The question addressed here is which of 14 films with (001) faces that contain oxygen reaches an ionisation energy of 4.080 eV, allowing a deviation of 0.200 eV. Candidates were calculated singly with PBE in VASP. The table below gives, for each candidate, the mean nearest-neighbour distance obtained in earlier calculations.

```
candidate       crystal structure                    film  mean nearest-neighbour distance (Å)
MgZnO2(001)              I4_1/amd                   4.3 Å                                 2.13
SnO2(001)                    Pa-3                   7.8 Å                                 2.04
MgTiO3(001)                  C2/m                  11.8 Å                                 1.91
BaAgO2(001)                  Cmcm                   4.4 Å                                 2.19
LuTaO4(001)                  P2/c                   7.9 Å                                 1.95
ZrTiO4(001)                  P2_1                   5.1 Å                                 1.94
Ti2Ge3O10(001)                  –  7 Å, Ti at the surface                                 1.87
MgHf2O5(001)                 Cmcm                   5.2 Å                                 1.94
GeSnO4(001)                P2_1/c                   5.0 Å                                 1.84
LaLuO3(001)                P2_1/m                  13.3 Å                                 2.24
NaTaO3(001)                  Pnma                   8.3 Å                                 2.01
Ba2TiO4(001)               I4/mmm                  20.2 Å                                 2.23
BaO2(001)                  I4/mmm                  13.8 Å                                 1.90
SiO2(001)                P4_12_12                  12.4 Å                                 1.60
```

The selection is guided by earlier results for films with (001) faces that contain oxygen: in these, a larger mean nearest-neighbour distance mostly goes with a lower ionisation energy.

The first candidate is LuTaO4(001), whose ionisation energy comes out as 6.298 eV.

The next candidate is BaAgO2(001), selected for its larger mean nearest-neighbour distance of 2.19 Å, since the previous value was too high. Its result is 4.272 eV.

Since the value is within the tolerance, this crystal is identified as the one sought, and no further candidates need to be examined.